For W2MoSe2S4 (single layer), the film height is to reach 3.354 Å, within 0.007 Å. The biaxial strain in its plane needed for this is found with PET-OMat-S calculations in UPET 0.3.1. Values can be obtained at -3, -1.5, 0, +1.5 and +3 %, but not in between.

The first run, at +3 %, gives 3.248 Å. Too low a result at the end of the range leaves only one direction open. The first run gave such a result. The next run therefore uses +1.5 %. It yields 3.280 Å.

A straight line through the last two runs reaches the target at about -2.0 %. The nearest setting available is -1.5 %. It gives 3.349 Å. This lies close enough to the target of 3.354 Å. The search stops after three runs.